The search concerns ZnS (zinc blende): which share of Zn replaced by Hg gives a density of 4.34 g/cm³, within 0.20 g/cm³? It is carried out with PBEsol in Quantum ESPRESSO 7.5. No settings other than 0, 25, 50, 75 and 100 % are available for runs.

The first run is made at 25 %. Result: 5.30 g/cm³.

This lies above the target. For a second point, the run at 50 % gives 6.20 g/cm³.

The direction was wrong. A run on the other side, at 0 %, gives 4.22 g/cm³.

The target is reached within the tolerance, and the search is stopped.

Interpolation between runs puts exactly 4.34 g/cm³ at about 2.8 %.